**A crystal with a chosen density among crystals of space group Cm**

I ask which of 10 crystals of space group Cm has a density of 5.014 g/cm³, within 0.070 g/cm³, and calculate the density for one candidate at a time with PBEsol in VASP 6.6.1.

The mean atomic mass of each candidate is already known and is listed below.

```
candidate  mean atomic mass (u)
Al3Cu2                       42
NiPdIrWMo                   127
GaBAs2                       58
Al3GaO6                      25
Mg3Zn5O8                     33
Zn2AsP3                      50
PbTeI6                      137
NaSi2P3                      29
MgZn3O4                      36
SiGe3                        61
```

Earlier results for crystals of space group Cm show that those with a higher mean atomic mass mostly have a higher density, and I use this to guide the choice. Mg3Zn5O8 comes first and gives 4.617 g/cm³. That is too low, so I turn to a crystal with a higher mean atomic mass: MgZn3O4, whose mean atomic mass is 36 u. It gives 4.987 g/cm³. This run settles the question. MgZn3O4 has a value of 4.987 g/cm³.